## Finding the pressure at which Ni3Pd (Fm-3m) reaches a given maximum atomic spin moment

Using PBEsol in VASP 6.6.1, we search for the pressure at which the maximum atomic spin moment of Ni3Pd (Fm-3m) lies within 0.005 μB of 0.508 μB. Runs are available only at 0, 3, 6 and 12 GPa, and no intermediate settings may be used.

At 0 GPa, the starting point, the result is 0.607 μB. The value from the first run, made at an extreme setting, is too high. Because no setting lies further out on that side, the search must turn toward the others, and the next run, with 3 GPa, gives 0.587 μB. The straight line through the two latest runs meets the target at about 14.8 GPa. Taking the nearest available setting, 12 GPa, we find 0.505 μB. This falls within the tolerance, and with it the search ends after three runs in all.

The following table brings the runs together in the order in which they were made, so the steps of the exercise can be followed at a glance.

| pressure (GPa) | max. spin moment of an atom (μB) |
|---|---|
| 0 | 0.607 |
| 3 | 0.587 |
| 12 | 0.505 |